Which pressure gives MgZn3O4 (Pmm2) a band gap of 1.95 eV? A deviation of up to 0.01 eV is accepted. The band gap is calculated with r2SCAN in VASP. The geometries come from an earlier relaxation with PBEsol. Runs are possible only at 0, 5, 10 and 20 GPa.

A first calculation at 0 GPa gives 1.70 eV.
The value from the first run is too low. That run used an extreme setting, so every remaining setting lies on one side. We try 5 GPa next and get 1.77 eV.
A linear estimate from the last two points gives about 17.9 GPa. We run the closest available setting, 20 GPa, and get 1.95 eV.
That is within the tolerance, so no further run is needed. Total: three runs.